The goal is an electron affinity of 2.1 eV, within 0.1 eV, among 14 films with (110) faces that contain selenium. We calculate candidates one by one with HSE06@PBE in GPAW. A relaxation with PBE provides the crystal structures for these calculations. We start from the band gap of each candidate, which earlier calculations provide. These values appear in the table below.

```
candidate       crystal structure                     film  band gap (eV)
CaSeO3(110)                  Pnma                    5.2 Å            6.0
NaAgSe(110)                     –  10 Å, Ag at the surface            1.3
Na2Se(110)           antifluorite                    4.8 Å            2.9
SnSeS(110)                   Imma                    8.1 Å            1.4
In2Se3(110)                  Imm2                    3.9 Å            2.5
ZnBeSe2(110)                I-42d                    7.8 Å            3.6
GaAgSe2(110)                I-42d                    8.6 Å            2.2
Cd3Se2S(110)                    –   13 Å, S at the surface            1.8
CdSe(110)             zinc blende                    4.4 Å            2.7
BaSe(110)               rock salt                    9.4 Å            2.8
Hg3Te2Se(110)                   –  14 Å, Se at the surface            0.5
Hg3TeSe2(110)                   –   7 Å, Se at the surface            1.0
Y2Si2SeO6(110)                  –  11 Å, Se at the surface            5.0
Cd3TeSe2(110)                   –  13 Å, Te at the surface            1.5
```

Among films with (110) faces that contain selenium, a larger band gap mostly goes with a smaller electron affinity, according to earlier results. This guides which candidate we try.

The first candidate is NaAgSe(110), and its electron affinity comes out as 4.8 eV.

This is too high, so we move to a crystal with a larger band gap: Y2Si2SeO6(110), with 5.0 eV. It gives 2.2 eV.

That makes this crystal the one we want, and we stop here.